**Search over biaxial strain in the (0001) plane for a target volume per atom of Rh3Pb2S2 (R-3m)**

Runs with LDA in SIESTA 5.4.2 were carried out on Rh3Pb2S2 (R-3m) to find the biaxial strain in the (0001) plane that gives a volume per atom of 18.09 Å³, within 0.04 Å³. The choice of setting is confined to -2, -1, 0, +1 and +2 %, as runs cannot be performed anywhere else.

A first run was made at 0 %, giving 18.34 Å³. It is known that stretching a crystal usually gives it more volume. As the current value is too high, -2 % is chosen for the next run, and a value of 17.90 Å³ is obtained.

According to a straight line through the last two points, the target lies at about -1.1 %. A run at the nearest setting, -1 %, yielded 18.11 Å³. The tolerance is met, so the search is ended here.